### Finding the strain along [001] under uniaxial stress that gives TiTaC2 (P2/m) a chosen uniaxial stress

Using PBEsol in Quantum ESPRESSO, I searched for the strain along [001] under uniaxial stress at which TiTaC2 (P2/m) has a uniaxial stress of 3.4 GPa, with a tolerance of 0.7 GPa. Because the available runs cover just -1.5, -0.75, +0.75 and +1.5 %, the question can only be answered to the resolution of these settings.

The first run, at −1.5 %, gives −7.3 GPa.

It is known that more stretching needs more tensile stress. As the result up to this point was too low, this pointed towards +0.75 %, which gave 3.7 GPa.

This is within the tolerance, so the search ended here.

An interpolation between the runs suggests that exactly 3.4 GPa corresponds to about +0.689 %.